# Finding the share of Ru replaced by Ir that gives RuO2 (rutile) the wanted lattice parameter a

My target is a lattice parameter a of 4.5874 Å for RuO2 (rutile), with a tolerance of 0.0020 Å. I vary the share of Ru replaced by Ir and calculate each setting with MACE-MPA-0 in MACE. Runs are possible only at 0, 25, 50, 75 and 100 %, so the answer has to come from these settings.

My first calculation was at 100 %. The result is 4.5611 Å. First run: extreme setting, value too low. Remaining settings lie on one side. Run at 50 % gives 4.5739 Å. The direction was right, but the step was too short. The next run, further on at 25 %, gives 4.5885 Å. That is close enough to the target of 4.5874 Å, and the search ends here. An interpolation between the runs places the setting for exactly 4.5874 Å near 26.9 %.

Below is the full list of my runs up to this point, given in the order I ran them.

| share replaced (%) | a (Å) |
|---|---|
| 100 | 4.5611 |
| 50 | 4.5739 |
| 25 | 4.5885 |